Finding a crystal with a target effective hole mass among crystals of four elements

We want to find, among 12 crystals of four elements, one with an effective hole mass of 0.639 mₑ (within 0.050 mₑ). Each candidate is calculated in turn using r2SCAN in the unnamed plane-wave code. From earlier calculations, the band gap of each candidate is already known:

```
candidate    structure  band gap (eV)
Zn3CdTe2Se2       P3m1           0.43
AlGaCu2Te4         I-4           0.96
TiSi2SnO8         P3m1           4.12
Al2Ga3InN6        P31m           2.56
Sc2Al2InN5         R3m           1.26
Zn3Hg2SeS4       I-4m2           0.71
BaNa2SiTe4       I-42m           1.39
GaCd2AgSe4       I-42m           0.89
Sr2NbBiO6         Amm2           3.66
SiGe4SnN8          R3m           2.06
Tl2CuAuO2         C2/m           0.98
Mg2ZnC3N6         C2/m           3.45
```

Earlier results for crystals of four elements suggest that a larger band gap usually goes with a larger effective hole mass, and we use that to guide the choice.

The first candidate is SiGe4SnN8, with an effective hole mass of 0.731 mₑ.

This is too high. Going to a smaller band gap leads to BaNa2SiTe4, at 1.39 eV, which gives 0.734 mₑ.

The result for BaNa2SiTe4 moved away from the target, against the rule of thumb, so the band gap is not the only thing that matters here. Since the result is too high, I moved to a crystal with a smaller band gap, namely Sc2Al2InN5 (1.26 eV), which gives 0.648 mₑ.

With this result the crystal counts as a match for 0.639 mₑ, and no further candidates need to be checked.